This search covers 8 crystals of three elements. The target maximum zone-centre phonon frequency without LO shift is 266.39 cm⁻¹, within 10.00 cm⁻¹. Candidates are calculated one after the other with PET-OMAD-S in UPET 0.3.1. The mean nearest-neighbour distance of every candidate is known from earlier calculations:

| candidate | structure | mean nearest-neighbour distance (Å) |
|---|---|---|
| ScNbSn4 | F222 | 2.92 |
| HfTaSi | Ima2 | 2.64 |
| Ta2WMo2 | C2/m | 2.73 |
| Sc3InO | Pm-3m | 2.38 |
| Ti4B3C | Pm | 2.04 |
| TaGe2Pb | Pmm2 | 2.65 |
| Zn6Se5S | Cm | 2.39 |
| Si4Ge3Sn3 | Imm2 | 2.48 |

Among crystals of three elements, a larger mean nearest-neighbour distance mostly goes with a lower maximum zone-centre phonon frequency without LO shift, according to earlier results. We use this to choose the next candidate.

First candidate: Zn6Se5S. Its maximum zone-centre phonon frequency without LO shift comes out at 295.11 cm⁻¹. Too high. So the next candidate has a larger mean nearest-neighbour distance. This is HfTaSi, at 2.64 Å. Result: 376.48 cm⁻¹. This step went away from the target, although the rule of thumb said otherwise. So the mean nearest-neighbour distance does not explain everything. HfTaSi is set aside, and the search continues. Since the value is above the target, I choose Ta2WMo2, whose mean nearest-neighbour distance is larger at 2.73 Å. Its result is 228.61 cm⁻¹. A linear estimate places the target near a mean nearest-neighbour distance of 2.71 Å. The next candidate is TaGe2Pb (2.65 Å), the closest of those remaining, with a result of 263.78 cm⁻¹. The result is within the tolerance. This crystal is the answer. The search took four runs.